## Setting the biaxial strain in the (001) plane to match a wanted density for In3SbAsP (Imm2)

This search looks for the biaxial strain in the (001) plane that brings the density of In3SbAsP (Imm2) to 5.413 g/cm³ within 0.005 g/cm³, using VASP with AM05. The settings available for a run are -0.75, 0, +0.75 and +1.5 %, and nothing in between.

To begin, we calculate at 0 %. The result is 5.372 g/cm³. So far the value is too low, and stretching a crystal usually lowers its density. That points to -0.75 % as the next setting, and it gives 5.410 g/cm³. The result falls within the tolerance, which completes the search.